Goal: find which of 11 crystals that contain carbon has a band gap of 2.835 eV, within 0.200 eV. We calculate the band gap one candidate at a time with PBEsol+D3(BJ) in VASP. Before these calculations, all structures had been relaxed with HSE06+D3.

The mean atomic mass of each candidate is already known:

```
candidate,structure,mean atomic mass (u)
TeH4CN2,Pnma,21.5
H4CN2O,Pnma,7.5
CF4,C2/c,17.6
H2C9S2I2N2,P-1,26.8
CO2,Pnma,14.7
Te2C,Pnma,89.1
H4CSN2,Pmc2_1,9.5
Se2C,Pnma,56.7
CS2,Pnma,25.4
H4SeCN2,Pmc2_1,15.4
H2C5S2N2,P2_1/c,14.0
```

Among crystals that contain carbon, a higher mean atomic mass mostly goes with a smaller band gap in earlier results. We use that to guide the choice.

The first run is H4CSN2, giving 3.349 eV. The last result is above the target, so the search moves to a higher mean atomic mass. CO2, with 14.7 u, gives 6.581 eV. That went the wrong way for CO2. Mean atomic mass clearly isn't the whole story, but the search goes on. Since the value exceeds the target, the next candidate is Se2C, whose mean atomic mass is higher at 56.7 u. Its result is 2.375 eV. That falls short. Trying a lower mean atomic mass with H2C9S2I2N2 (26.8 u) gives 1.442 eV. Not what the rule of thumb predicted: H2C9S2I2N2 is further off. Mean atomic mass isn't everything here. On to the next. As the value falls short of the target, the next candidate is chosen with a lower mean atomic mass. This is H4SeCN2 (15.4 u), which yields 2.865 eV. That settles it: this is the crystal we were looking for.